The aim is to determine the biaxial strain in the (0001) plane for which GaInAs2 (R3m) attains a mean nearest-neighbour distance of 2.5286 Å, within a tolerance of 0.0009 Å. The calculations are carried out in the unnamed plane-wave code with PBE. Calculations are available only at the following settings: -1, -0.5, 0, +0.5 and +1 %.

At 0 %, the initial calculation yields 2.5375 Å. So far the result is too high. It is known that stretching a crystal usually moves its atoms apart. The search therefore moves to -0.5 %, which yields 2.5329 Å.

Linear estimation from the two latest results suggests a setting of about -0.97 %. The nearest one available, -1 %, returns 2.5284 Å. This is close enough to the target of 2.5286 Å to satisfy the tolerance. The search therefore ends, having required three runs.